## Candidates from crystals of the Cu3Au type with a target density

One candidate at a time, the density of 14 crystals of the Cu3Au type is calculated with PBEsol in VASP until one comes to 18.9 g/cm³, within 0.6 g/cm³. The mean atomic mass of each candidate is already known and is listed below.

| candidate | mean atomic mass (u) |
|---|---|
| Pt3Ir | 194.4 |
| ScAl3 | 31.5 |
| CsRb3 | 97.3 |
| InSb3 | 120.0 |
| Ba3Ca | 113.0 |
| ZrH3 | 23.6 |
| GdCu3 | 87.0 |
| NiGe3 | 69.1 |
| TiOs3 | 154.6 |
| YHf3 | 156.1 |
| MnSn3 | 102.8 |
| Pt3Bi | 198.6 |
| Ti3Ta | 81.1 |
| MnBe3 | 20.5 |

For crystals of the Cu3Au type, previous results link a higher mean atomic mass to a higher density in most cases, which informs the next choice.

1. The search starts with YHf3, which gives 11.2 g/cm³.
2. To bring the value up, Pt3Bi is taken next, with a higher mean atomic mass of 198.6 u. It gives 18.9 g/cm³.

This is the crystal that was looked for, after two runs.